### Choosing the biaxial strain in the (0001) plane that gives YAlO3 (R-3c) a wanted band gap

We look for the biaxial strain in the (0001) plane at which YAlO3 (R-3c) has a band gap of 7.02 eV. A deviation of up to 0.01 eV is accepted. The calculations use HSE06@PBE in GPAW. The structures used here were not relaxed with the same method. Their relaxation had been done with PBEsol. Runs can be carried out at -0.5, 0, +0.5 and +1 % and at no other settings.

The first run is at 0 %. It gives 7.04 eV. The result is above the target. A single run gives no direction. So a second run follows at +1 %, and it gives 6.95 eV. Between 0 % and +1 % the value crosses the target. The next setting, +0.5 %, lies in that range. It yields 7.02 eV. That meets the target of 7.02 eV. No further runs are needed.

Here is the complete list of runs described above. They appear in the order in which they were carried out.

| strain (%) | band gap (eV) |
|---|---|
| 0 | 7.04 |
| 1 | 6.95 |
| 0.5 | 7.02 |